## Which biaxial strain in the (001) plane gives the wanted mean nearest-neighbour distance for ZrHfTi2O8 (C222)

I looked for the biaxial strain in the (001) plane at which ZrHfTi2O8 (C222) has a mean nearest-neighbour distance of 2.014 Å, within 0.001 Å. The runs used PBE in VASP 6.6.1. We can only run it at 0, +1.5, +3 and +4.5 %.

I started at 0 %. That gave 1.998 Å.

The value is too low. From physics, stretching a crystal usually moves its atoms apart. So the next run uses +3 %. The result is 2.014 Å. So +3 % does it, with 2.014 Å. In total I needed two runs.